**Finding the biaxial strain in the (001) plane that gives AlIn5P6 (Pm) the wanted in-plane stress**

This memo describes a search for the biaxial strain in the (001) plane at which AlIn5P6 (Pm) has an in-plane stress of −1.2 GPa, within 0.3 GPa. Each run is a calculation with PBE in VASP 6.6.1. Runs are possible at -2, -1, +1 and +2 % and at no other setting.

The search begins at +1 %. The result is 1.3 GPa.
With the result too high, the choice of the next setting follows from the fact that more stretching needs more tensile stress. Running −2 % gives −2.9 GPa.
From the last two runs, a linear estimate places the target near −0.8 %. The run at −1 %, the nearest available setting, gives −1.4 GPa.
That result is close enough to −1.2 GPa, and the search stops.

The table below lists every run described above, in the order in which they were carried out.

\begin{tabular}{lr}
\hline
strain (\%) & in-plane stress (GPa) \\
\hline
1 & 1.3 \\
-2 & -2.9 \\
-1 & -1.4 \\
\hline
\end{tabular}